Which of 11 crystals that contain cadmium has a formation energy of -1.35 eV/atom, within 0.07 eV/atom? Calculations with BLYP in SIESTA 5.4.2 are run for one candidate at a time. The starting point is the volume per atom of each candidate, taken from earlier calculations. The table lists them.

| candidate | volume per atom (Å³) |
|---|---|
| Mn2CdSnO6 (R3) | 12.387 |
| V2CdO6 (C2/m) | 15.139 |
| Cd4TeSe3 (P-43m) | 32.386 |
| Cd4Te3Se (P-43m) | 35.898 |
| ZnIn4CdO8 (F-43m) | 14.602 |
| Mg2CdO3 (Immm) | 11.475 |
| Zn5CdO6 (Cm) | 13.549 |
| Li4CdP2 (R-3m) | 20.288 |
| Be4CdS5 (R3m) | 16.945 |
| Ca2Mg2CdCuS6 (P31m) | 23.420 |
| CaMgCdS3 (P-62m) | 24.481 |

Earlier work on crystals that contain cadmium links the volume per atom to the formation energy. Where the volume per atom is larger, the formation energy is mostly higher as well. This guides the selection. The search starts with Mn2CdSnO6, which gives -1.56 eV/atom. The result is below the target. Moving to a larger volume per atom leads to V2CdO6, whose volume per atom is 15.139 Å³. The calculation gives -2.33 eV/atom. The rule of thumb fails for V2CdO6, whose result lies further from the target. Other factors besides the volume per atom must play a role. The search proceeds. Since the result is too low, a candidate with a larger volume per atom is chosen. CaMgCdS3 has a volume per atom of 24.481 Å³ and gives -1.40 eV/atom. It meets the target of -1.35 eV/atom within the tolerance. The search ends after three runs.